Required strain along [001] under uniaxial stress for a given volume per atom of TiMoH (Cm)

I need the strain along [001] under uniaxial stress at which TiMoH (Cm) has a volume per atom of 10.969 Å³, with a tolerance of 0.004 Å³. To find it I ran PET-OMAD-S calculations in UPET at several settings. Runs are available only at -3, -2, -1 and 0 %.

At 0 % the result is 11.050 Å³.
Status: the value is too high. From physics, stretching a crystal usually gives it more volume. I therefore ran −2 % next, which returned 10.989 Å³.
A straight line through the last two runs reaches the target at about −2.7 %. The nearest available setting is −3 %, which gives 10.968 Å³.
The result is within tolerance of the target, so no further runs are needed. Total: three runs.